The target was a density of 6.3 g/cm³ for AlGaIn2O6 (R3), within 0.1 g/cm³, reached by varying the biaxial strain in the (0001) plane. The calculations used PBEsol in SIESTA. Runs were possible only at -4.5, -3, -1.5 and 0 %.

The first run, at −1.5 %, gave 6.5 g/cm³.

It is known that stretching a crystal usually lowers its density. Because the current value was too high, 0 % was chosen next. It gave 6.3 g/cm³.

The result fell inside the tolerance, so no further runs were made. The search took two runs.